Which of 14 crystals that contain magnesium has a band gap of 0.87 eV, to within 0.10 eV? Each candidate is calculated in turn with r2SCAN in VASP.

Each candidate's mean nearest-neighbour distance is already known from earlier work and is given in the table below.

\begin{tabular}{lrr}
\hline
candidate & structure & mean nearest-neighbour distance (Å) \\
\hline
MgZn6CdO8 & Cm & 1.9827 \\
MgPb2Se2S & P3m1 & 2.8850 \\
MgHg3O4 & Pmmm & 2.2102 \\
MgZrInIr & F-43m & 2.8567 \\
Mg4Te2SeS & P-42m & 2.5798 \\
Mg3Zn2Cd3S8 & C2/m & 2.5980 \\
LaMgInO4 & I4mm & 2.0117 \\
Mg3Ti2ZnSi2O12 & P1 & 1.7739 \\
MgZn3Cd4O8 & P1 & 2.0272 \\
Mg6WSO12 & R-3 & 1.8575 \\
Mg3CdS4 & Cm & 2.4575 \\
MgCd3Se4 & P-43m & 2.6052 \\
Mg3Cd2O5 & R-3m & 2.1700 \\
MgZnCd2Se4 & R3m & 2.5501 \\
\hline
\end{tabular}

Candidates are picked using a trend seen in earlier results for crystals that contain magnesium, where a larger mean nearest-neighbour distance mostly goes with a smaller band gap.

1. MgCd3Se4 is tried first and gives 1.56 eV.
2. The result exceeds the target, so a crystal with a larger mean nearest-neighbour distance is needed. MgZrInIr, with 2.8567 Å, gives 0.88 eV.

This is the crystal that matches 0.87 eV, so the search finishes here.